### The maximum atomic spin moment of Nb4VN5 (I4/mmm) as a function of biaxial strain in the (100) plane

We seek the biaxial strain in the (100) plane for which the calculated maximum atomic spin moment of Nb4VN5 (I4/mmm) equals 1.08 μB within 0.01 μB. All runs use PBEsol in VASP. Runs can be carried out at 0, +1, +2 and +3 %, and at no other setting.

The first run, at 0 %, gives 0.98 μB.

An extreme setting was used first, and the value it produced is below the target. Because no setting lies further out, the search proceeds inward to +1 %, which gives 1.07 μB.

This agrees with the target of 1.08 μB to within the tolerance, which ends the search after two runs.